Target minimum direct gap of CsPbBrCl2 (P4/mmm) by varying the biaxial strain in the (100) plane

We searched for the biaxial strain in the (100) plane that brings the minimum direct gap of CsPbBrCl2 (P4/mmm) to 2.08 eV within 0.01 eV, using r2SCAN in VASP 6.6.1. Runs are available only at -3, -2, -1 and 0 %.

The run at 0 % comes first and gives 2.13 eV. With the first run at an extreme setting and its value too high, the search can only continue to one side. -2 % gives 2.03 eV.

A linear estimate from the last two runs puts the target at about -1.0 %, so we run the closest setting, -1 %, and get 2.08 eV. That is within tolerance, so no further run is needed. The search took three runs.